**Effect of share of In replaced by Al on the formation energy of In2AsP (Pmn2_1)**

Target: a formation energy of −0.338 eV/atom for In2AsP (Pmn2_1), within 0.020 eV/atom. Setting varied: share of In replaced by Al. Method: PBEsol in VASP. The data set covers 0, 25, 50, 75 and 100 % and no other settings.

Run 1 is at 75 %. The result is −0.415 eV/atom. This is too low. One run does not show which way to go, so a second run is made at 25 %. It gives −0.265 eV/atom.

A linear estimate from the last two runs gives about 49 %. We run at the nearest setting, 50 %, and get −0.336 eV/atom. The target is met within the tolerance. The search ends after three runs.